Which thickness of a film with (110) faces gives BeCo2Si (Heusler) a density of states near the Fermi level of 0.55 states/eV per atom, within 0.02 states/eV per atom? Calculations with LDA in GPAW will tell us. For the structures, we used ones already relaxed with PBEsol, a separate method from the one used here. Before guessing, remember that the setting can only be 3.8, 5.6, 7.5 and 9.4 Å, because those are the runs we are able to do.

The first run, at 3.8 Å, gives 0.92 states/eV per atom. Look at where we started: an end of the range, and the value was already too high. Only one direction is left, so we go to 7.5 Å, which gives 0.66 states/eV per atom.

That went the right way but not far enough, so we go on to 9.4 Å, which gives 0.55 states/eV per atom. That is within the tolerance, so we stop.